This search looks for the biaxial strain in the (0001) plane that brings the density of GeSn (P3m1) to 5.47 g/cm³ within 0.02 g/cm³. All runs use GFN1-xTB in tblite. Runs are possible at -2.4, -1.2, 0, +1.2 and +2.4 % only, so the answer has to be one of these settings.

The search begins at 0 %, with a result of 5.56 g/cm³.

With the value too high, the choice of the next setting follows from the fact that stretching a crystal usually lowers its density. It is +2.4 %, with a result of 5.40 g/cm³.

A straight line through the last two runs reaches the target at about +1.4 %. The nearest available setting is +1.2 %, which gives 5.48 g/cm³.

With 5.48 g/cm³ at +1.2 %, the target is met after three runs.